Biaxial strain in the (001) plane needed for a given density in KTiCuN2 (P-4m2)

The density of KTiCuN2 (P-4m2) is to be brought to 3.78 g/cm³, within 0.01 g/cm³, by varying the biaxial strain in the (001) plane. Each run is a PET-OMAD-S calculation in UPET. Runs are possible only at the following settings: -0.5, 0, +0.5 and +1 %.

First run: 0 %, giving 3.83 g/cm³. +0.5 % is chosen next, because the value is too high and stretching a crystal usually lowers its density. It gives 3.81 g/cm³. A straight line through the last two runs reaches the target at about +1.25 %. The nearest available setting is +1 %, which gives 3.78 g/cm³. This matches the target of 3.78 g/cm³ within the tolerance, so the search ends after three runs.